Locating the pressure that yields the required mean nearest-neighbour distance in GaP (R-3m)

At which pressure does the mean nearest-neighbour distance of GaP (R-3m) come to 2.198 Å, within 0.004 Å? Calculations with LDA, run in VASP, are used to find out. The settings open to calculation are limited to 0, 4, 8 and 12 GPa.

Starting at 0 GPa, the result is 2.273 Å.

At this stage the result is too high. It is known that pressure usually brings the atoms closer together, so the search moved to 8 GPa, which gave 2.220 Å.

A straight line through the last two runs reaches the target at about 11.3 GPa. The nearest available setting is 12 GPa, which gives 2.199 Å.

As this is within the tolerance around the target, the search ends.